Aim: among 16 films with (11-20) faces that contain germanium, find one with an ionisation energy of 4.76 eV, within 0.03 eV. Candidates are calculated one by one with PBE in VASP. Geometries come from an earlier relaxation with PBEsol.

The table lists the band gap for each candidate, taken from earlier calculations.

```
candidate,crystal structure,film,band gap (eV)
GeTe(11-20),R3m,12.5 Å,0.6
Si3GeSn2(11-20),P3m1,"8.3 Å, H-capped",1.2
Ge2SnSe3(11-20),P3m1,6.0 Å,0.4
Ge2Sn(11-20),P3m1,"8.5 Å, H-capped",0.7
Si2Ge(11-20),P3m1,"5.9 Å, H-capped",1.5
GeSnTeSe(11-20),R3m,8.4 Å,0.6
Ge2SnS3(11-20),P3m1,3.8 Å,1.2
Si4GeC(11-20),P3m1,3.6 Å,0.5
SiGe2Pb(11-20),R3m,4.2 Å,0.3
Si2GeSn(11-20),P3m1,"4.0 Å, H-capped",2.5
SiGe(11-20),P3m1,"5.9 Å, H-capped",1.5
GePb4Te4Se(11-20),R3m,6.6 Å,0.5
SiGe2Sn(11-20),R3m,"4.1 Å, H-capped",1.9
MgGeN2(11-20),R-3m,7.4 Å,0.3
GeSn2C(11-20),R3m,5.8 Å,0.2
Si2GeC(11-20),P3m1,6.9 Å,0.2
```

Earlier results for films with (11-20) faces that contain germanium show that those with a larger band gap mostly have a higher ionisation energy. This guides the choice here, though the rule is drawn from films with (11-20) faces that contain germanium only.

First candidate: Si3GeSn2(11-20). It gives 4.61 eV.

The result falls short. Choosing a larger band gap leads to Si2Ge(11-20) (1.5 eV), which gives 4.76 eV.

This is the crystal that was looked for, so the search ends here.